Which strain along [111] under uniaxial stress gives BeTe (zinc blende) the wanted transverse strain

The aim is to find the strain along [111] under uniaxial stress at which BeTe (zinc blende) has a transverse strain of -0.30 %, to within 0.03 %. Calculations use PW91 in VASP 6.6.1. Only the settings -2, -1, +1 and +2 % can be computed, and the search is restricted to them.

The first run, at -1 %, gives 0.17 %. The value so far is too high. Since a crystal that is stretched in one direction usually shrinks across it, the next run moves to +2 %. It gives -0.31 %. With this, the target is met and the search is complete. The runs suggest that exactly -0.30 % corresponds to about +1.94 %.